Using HSE06@PBE in GPAW, we calculate the ionisation energy of 13 films with (111) faces one by one until one reaches 5.95 eV within 0.10 eV. All calculations use structures relaxed with PBEsol. Earlier calculations have already provided the band gap of every candidate:

<table>
<tr><th>candidate</th><th>crystal structure</th><th>film</th><th>band gap (eV)</th></tr>
<tr><td>Si4Br(111)</td><td>–</td><td>13 Å, H-capped, Br at the surface</td><td>1.5</td></tr>
<tr><td>Li2O(111)</td><td>antifluorite</td><td>13.2 Å</td><td>4.3</td></tr>
<tr><td>CaCl2(111)</td><td>–</td><td>8 Å, Cl at the surface</td><td>6.6</td></tr>
<tr><td>Si4H(111)</td><td>–</td><td>13 Å, H-capped, H at the surface</td><td>1.6</td></tr>
<tr><td>Cs2TeI6(111)</td><td>Fm-3m</td><td>6.7 Å</td><td>2.3</td></tr>
<tr><td>PbF2(111)</td><td>fluorite</td><td>17.0 Å</td><td>5.5</td></tr>
<tr><td>Li8Ag2O5(111)</td><td>–</td><td>13 Å, Ag at the surface</td><td>1.3</td></tr>
<tr><td>Na3AgO2(111)</td><td>–</td><td>13 Å, Ag at the surface</td><td>1.5</td></tr>
<tr><td>Li2Te(111)</td><td>antifluorite</td><td>7.4 Å</td><td>3.7</td></tr>
<tr><td>Mg2OsH6(111)</td><td>Fm-3m</td><td>15.3 Å</td><td>4.6</td></tr>
<tr><td>Cs2SnCl6(111)</td><td>Fm-3m</td><td>6.0 Å</td><td>4.3</td></tr>
<tr><td>Na2S(111)</td><td>–</td><td>11 Å, Na at the surface</td><td>3.4</td></tr>
<tr><td>Cs2HfCl6(111)</td><td>Fm-3m</td><td>17.8 Å</td><td>5.8</td></tr>
</table>

The choice is guided by earlier results for films with (111) faces: there, a larger band gap mostly means a higher ionisation energy.

1. We start with Cs2HfCl6(111). Its ionisation energy comes out as 7.79 eV.
2. The result is above the target, so the next candidate has a smaller band gap. Na2S(111), at 3.4 eV, gives 4.79 eV.
3. The value falls short, so we choose a larger band gap. Mg2OsH6(111), with 4.6 eV, gives 5.98 eV.

The target of 5.95 eV is met, and the search ends with this crystal.